Identification of a crystal with a given change in volume per atom among aluminium-doped crystals that contain oxygen

For 11 aluminium-doped crystals that contain oxygen, the change in volume per atom is not yet known. The crystal that reaches 1.0 %, within 0.2 %, is located by calculating the candidates successively with PET-OMat-S+D3(BJ) in UPET. For each of the candidates, the distance to the site's neighbours is already known from previous calculations and is shown below.

| candidate | crystal structure | defect | mean distance to neighbours (Å) |
|---|---|---|---|
| Mg2ZnCdO4 | P4mm | Al-doped, cell of 32 atoms | 1.9031 |
| CaMgC2O6 | R-3 | Al-doped, cell of 40 atoms | 1.6959 |
| SrSnO3 | R-3 | Al-doped, cell of 30 atoms | 1.9915 |
| Y2Ge2O7 | Fd-3m | Al-doped, cell of 44 atoms | 1.9319 |
| GaInO3 | Cm | Al-doped, cell of 30 atoms | 1.8261 |
| Li2SiO3 | Cmc2_1 | Al-doped, cell of 36 atoms | 1.7609 |
| MgSnO2 | Pm | Al-doped, cell of 24 atoms | 1.8806 |
| Cd2SnO4 | Pbam | Al-doped, cell of 28 atoms | 2.0546 |
| MgZn2O3 | Cm | Al-doped, cell of 36 atoms | 1.8052 |
| Na2CO3 | C2/m | Al-doped, cell of 48 atoms | 1.6820 |
| ZnBe3O4 | I-42m | Al-doped, +0.5% biaxial strain in the (001) plane, cell of 40 atoms | 1.7718 |

The selection is guided by a trend found earlier for aluminium-doped crystals that contain oxygen: those with a larger distance to the site's neighbours tend to have a smaller change in volume per atom. Starting with Al-doped CaMgC2O6, one obtains a change in volume per atom of 2.8 %. Being too high, this result points to a crystal with a larger distance to the site's neighbours. The choice falls on Al-doped Li2SiO3 (1.7609 Å), which yields 1.1 %. This value agrees with the target of 1.0 % within the tolerance, so this crystal is the one sought.